GaAs (zinc blende): setting the volume per atom by changing the pressure

This search looks for the pressure at which the volume per atom of GaAs (zinc blende) comes to 22.8 Å³, within 0.1 Å³. Each run uses r2SCAN in the unnamed code. Only the values 0, 0.9, 9 and 60 GPa can be sampled in the calculations.

A first run at 0.9 GPa yields 22.5 Å³.

The value so far is too low. We know that pressure lowers the volume per atom. The next run therefore used 0 GPa. It gave 22.8 Å³.

The result is within the tolerance, so the search stops. In total we made two runs.